The question here is which of 9 crystals that contain magnesium has a band gap of 1.80 eV, to within 0.20 eV. I calculated the band gap of the candidates one after another with G0W0@PBEsol, using VASP. The structures used here had been relaxed with PBEsol in advance. The table below gives the known mean atomic mass of every candidate.

| candidate | mean atomic mass (u) |
|---|---|
| Mg3ZnO4 (P3m1) | 25.3 |
| BaMg2Sb2 (P-3m1) | 85.9 |
| MgZnO2 (P-6m2) | 30.4 |
| CaMg2Bi2 (P-3m1) | 101.3 |
| MgZnS2 (P-4m2) | 38.5 |
| MgO (zinc blende) | 20.2 |
| MgF2 (Pa-3) | 20.8 |
| MgSnO3 (R-3) | 38.2 |
| BaMg2P2 (P-3m1) | 49.6 |

Among crystals that contain magnesium, a higher mean atomic mass has in earlier calculations mostly gone together with a smaller band gap, and I relied on this to choose the next candidate.

I began with MgO and found a band gap of 5.77 eV.

This is too high, so I turned to a crystal with a higher mean atomic mass: BaMg2P2, whose mean atomic mass is 49.6 u. It gave 1.84 eV.

With this result inside the tolerance, I identified this crystal as the one sought.